**Which pressure gives the target band gap for Sr2HfSnO6 (C2/m)**

Using GPAW with r2SCAN, I looked for the pressure at which the band gap of Sr2HfSnO6 (C2/m) came to 4.70 eV, allowing a deviation of 0.01 eV. The structures were not relaxed in these runs, as that had already been done with PBE. Runs were possible at 0, 1.5, 3 and 4.5 GPa and at no other settings.

The first run, at 3 GPa, gave 4.79 eV. The value was above the target, but a single run gave no direction, so I tried 0 GPa as well. That gave 4.59 eV. The last two runs, joined by a straight line, pointed to about 1.7 GPa. The closest setting I could use was 1.5 GPa, and it gave 4.70 eV. That was within the tolerance of the target, so the search stopped there.